So, for ZrTiH2 (Pm): which biaxial strain in the (001) plane brings its strain normal to the plane to 0.48 %, to within 0.10 %? We'll work it out with PET-MAD-S 1.6, using UPET. Keep in mind that the choices are -1.5, -0.75, +0.75 and +1.5 %. We can't do a run at any other setting.

First try: +0.75 %, which gives -0.52 %. The value so far is too low, and we know that a crystal that is stretched in a plane usually gets thinner across it. That points us to -1.5 %, which gives 1.12 %. If you draw a straight line through the last two points, it reaches the target near -0.62 %. So we go to -0.75 %, the closest available, and get 0.54 %. That lands inside the tolerance around the target of 0.48 %, so we stop.

Here is the whole sequence of runs, first to last.

| strain (%) | normal strain (%) |
|---|---|
| 0.75 | -0.52 |
| -1.5 | 1.12 |
| -0.75 | 0.54 |